We want the density of SnAsF (half-Heusler) to equal 6.01 g/cm³, within 0.02 g/cm³. The setting we vary is the pressure. Each run is a PBE calculation in CP2K 2026.2. Only the following settings can be chosen for a run: 0, 1.5, 3 and 6 GPa.

Our starting point is 0 GPa. There the calculation gives 5.77 g/cm³. The current value is too low. Here the physics helps, since pressure raises the density. The next setting is therefore 1.5 GPa. It gives 5.89 g/cm³. A straight line through the two latest points crosses the target at roughly 3.0 GPa. So we go to 3 GPa, the nearest setting. This gives 6.00 g/cm³. That is what we wanted. The target of 6.01 g/cm³ is reached within the tolerance, and the search ends after three runs.